To identify the biaxial strain in the (001) plane giving a band gap of 1.50 eV (tolerance 0.03 eV) for Al2Se2BrCl (Pmm2), we performed r2SCAN calculations in GPAW 26.7.0 at several settings. The crystal structures had previously been relaxed with PBE+D3(BJ). Runs are available at -2.4, -1.2, 0, +1.2 and +2.4 % and at no other settings.

We began at +1.2 %, which yields 1.78 eV. As the result lies above the target and one point alone does not show which way to proceed, we tried 0 % next, obtaining 1.64 eV. A straight line through the last two runs reaches the target at about -1.2 %. The nearest available setting is -1.2 %, which gives 1.49 eV. With the target of 1.50 eV now matched within the tolerance, the search ends after three runs.